In this example, runs with PBEsol in VASP 6.6.1 are made at different settings of biaxial strain in the (0001) plane until the mean nearest-neighbour distance of Al2Ga3Bi2Sb3 (R3m) lies within 0.002 Å of 2.691 Å. The admissible settings are -2, -1, 0, +1 and +2 %, and no values between them are computed.

A first calculation at 0 % gives 2.677 Å. Result so far: too low. Physical basis for the next step: stretching a crystal usually moves its atoms apart. Next setting: +2 %, giving 2.691 Å. This meets the target of 2.691 Å within the tolerance. The search is complete.